## Which of the films with (11-20) faces that contain phosphorus meets the ionisation energy target

This search goes through 12 films with (11-20) faces that contain phosphorus, one at a time, until one shows an ionisation energy of 5.865 eV within 0.040 eV. Method: r2SCAN in the unnamed code. Earlier calculations give the band gap of every candidate:

```
candidate           crystal structure                   film  band gap (eV)
AlGaIn2P4(11-20)                 P3m1                 10.1 Å            1.9
Al5SbAs3P(11-20)                  R3m                  6.1 Å            0.4
GaIn4P5(11-20)                    R3m                  4.1 Å            2.1
Al2GaP3(11-20)                   P3m1                  7.7 Å            1.7
K4ZnP2(11-20)                    R-3m                  8.5 Å            0.6
Ga2In2AsPN2(11-20)                  –  7 Å, P at the surface            0.2
AlInP2(11-20)                     R3m                  6.0 Å            0.9
Ga5As3P2(11-20)                   R3m                  7.9 Å            1.4
AlGaPN(11-20)                     R3m                  6.9 Å            1.0
Ga2In3As3P2(11-20)                R3m                  8.2 Å            1.5
Al4GaAsP4(11-20)                  R3m                  5.8 Å            0.7
AlGa4P5(11-20)                    R3m                  3.9 Å            2.3
```

Among films with (11-20) faces that contain phosphorus, a larger band gap has mostly gone with a higher ionisation energy in earlier results, so that guides which candidate to try. Ga2In2AsPN2(11-20) is calculated first and gives 4.829 eV. That is below the target, so the next candidate should have a larger band gap: AlGaPN(11-20), whose band gap is 1.0 eV. It gives 4.956 eV. Since the value is too low, Al2GaP3(11-20) is tried next for its larger band gap of 1.7 eV. It gives 5.889 eV. The search ends here, with this crystal as the answer.